The question is at which biaxial strain in the (001) plane the mean nearest-neighbour distance of Sn (diamond) reaches 2.8835 Å, within 0.0020 Å. This can be answered with calculations using r2SCAN in GPAW. Only the following settings can be run: 0, +1.5, +3 and +4.5 %.

At 0 % the result is 2.8375 Å.

The value so far is too low. Since stretching a crystal usually moves its atoms apart, the next setting to try is +3 %, which gives 2.8684 Å.

From a straight line through the two most recent results, the target should be at about +4.5 %. The run at +4.5 %, as close as possible to that, gives 2.8841 Å.

That counts as a match for the target, and the search is finished after three runs.